Calculations with PBE+D3(BJ) in VASP 6.6.1 are used to identify, among 12 crystals of space group Pmc2_1, a crystal with a formation energy of -1.6065 eV/atom, within 0.0600 eV/atom. Candidates are taken one at a time.

The candidates and their mean nearest-neighbour distances, taken from earlier calculations, are as follows.

| candidate | mean nearest-neighbour distance (Å) |
|---|---|
| Mo2TeSe3 | 2.558 |
| WMoTeSe3 | 2.561 |
| MgZnSnO4 | 1.973 |
| Sn2TeS3 | 2.645 |
| Al2SbAs | 2.511 |
| W2TeSe3 | 2.567 |
| SrH4O3 | 1.196 |
| AuSbPI | 2.661 |
| W2SeS3 | 2.427 |
| Sb4Se3S3 | 2.622 |
| BiSbS2I2 | 2.766 |
| SbAsS2I2 | 2.610 |

The choice was guided by a trend found in earlier results for crystals of space group Pmc2_1: where the mean nearest-neighbour distance is larger, the formation energy is mostly higher as well.

The search begins with Mo2TeSe3, which gives -0.5648 eV/atom.

The value exceeds the target. The next candidate therefore has a smaller mean nearest-neighbour distance: SrH4O3, at 1.196 Å, which gives -1.6182 eV/atom.

This crystal is therefore the one sought.